Tuning the volume per atom of Sr2TiSnO6 (I4/m) by strain along [001] under uniaxial stress

The aim is to find the strain along [001] under uniaxial stress at which the volume per atom of Sr2TiSnO6 (I4/m) reaches 12.48 Å³, within 0.01 Å³. This is determined by a series of PBEsol calculations in VASP 6.6.1. Calculations are available only at the following settings: -0.75, 0, +0.75 and +1.5 %.

The search begins at 0 %, where the result is 12.52 Å³.

So far the value is too high. It is known that stretching a crystal usually gives it more volume. The search therefore moves to -0.75 %, and the result is 12.49 Å³.

This agrees with the target of 12.48 Å³ within the tolerance, and the search ends after two runs.